We search 13 films with (111) faces for a maximum atomic spin moment of 4.0 μB, within 0.2 μB. Candidates are calculated one by one with PBEsol in VASP 6.6.1. The table below shows the density of states near the Fermi level of each candidate, as found in earlier calculations.

```json
[
  {"candidate": "Co3Pt(111)", "crystal structure": "Cu3Au type", "film": "6.2 Å", "DOS within 0.2 eV of the Fermi level (states/eV per atom)": 1.293},
  {"candidate": "Fe9Pt5Ru6(111)", "crystal structure": "–", "film": "11 Å, Ru at the surface", "DOS within 0.2 eV of the Fermi level (states/eV per atom)": 1.359},
  {"candidate": "CuRu3(111)", "crystal structure": "Cu3Au type", "film": "6.5 Å", "DOS within 0.2 eV of the Fermi level (states/eV per atom)": 1.484},
  {"candidate": "Ni6CuPt(111)", "crystal structure": "–", "film": "8 Å, Pt at the surface", "DOS within 0.2 eV of the Fermi level (states/eV per atom)": 1.582},
  {"candidate": "ZrTi(111)", "crystal structure": "–", "film": "10 Å, Ti at the surface", "DOS within 0.2 eV of the Fermi level (states/eV per atom)": 1.611},
  {"candidate": "CoNi6Cu(111)", "crystal structure": "–", "film": "8 Å, Co at the surface", "DOS within 0.2 eV of the Fermi level (states/eV per atom)": 1.373},
  {"candidate": "Fe3Pd(111)", "crystal structure": "Cu3Au type", "film": "8.5 Å", "DOS within 0.2 eV of the Fermi level (states/eV per atom)": 1.161},
  {"candidate": "LaGdPt6(111)", "crystal structure": "–", "film": "9 Å, La at the surface", "DOS within 0.2 eV of the Fermi level (states/eV per atom)": 0.930},
  {"candidate": "K2MoCl6(111)", "crystal structure": "Fm-3m", "film": "5.6 Å", "DOS within 0.2 eV of the Fermi level (states/eV per atom)": 0.653},
  {"candidate": "GdPt3(111)", "crystal structure": "Cu3Au type", "film": "7.1 Å", "DOS within 0.2 eV of the Fermi level (states/eV per atom)": 0.920},
  {"candidate": "Co3Mo(111)", "crystal structure": "Cu3Au type", "film": "6.1 Å", "DOS within 0.2 eV of the Fermi level (states/eV per atom)": 1.317},
  {"candidate": "Fe7Co2(111)", "crystal structure": "–", "film": "7 Å, Co at the surface", "DOS within 0.2 eV of the Fermi level (states/eV per atom)": 1.107},
  {"candidate": "MnPt3(111)", "crystal structure": "–", "film": "9 Å, Mn at the surface", "DOS within 0.2 eV of the Fermi level (states/eV per atom)": 0.985}
]
```

Among films with (111) faces, those with a higher density of states near the Fermi level mostly have a smaller maximum atomic spin moment, according to earlier results. The search follows this.

Co3Pt(111) is tried first. Its maximum atomic spin moment is 1.8 μB. That is too low. So we take a crystal with a lower density of states near the Fermi level: MnPt3(111), at 0.985 states/eV per atom. It gives 3.9 μB. So this crystal is the one. The search took two runs.